# Finding the biaxial strain in the (10-10) plane that sets the mean nearest-neighbour distance of ZnCdTeSe (R3m)

Here the biaxial strain in the (10-10) plane is varied until the mean nearest-neighbour distance of ZnCdTeSe (R3m) lies within 0.0020 Å of 2.6138 Å. Every run uses Stillinger-Weber and the program LAMMPS. It should be borne in mind that the computations are limited to -2.4, -1.2, 0, +1.2 and +2.4 %.

A first calculation at 0 % yields 2.5972 Å. Our value is too low at this stage. Since stretching a crystal usually moves its atoms apart, the next setting to try is +2.4 %, and it gives 2.6126 Å. That result is close enough to the target of 2.6138 Å, and the search ends after two runs.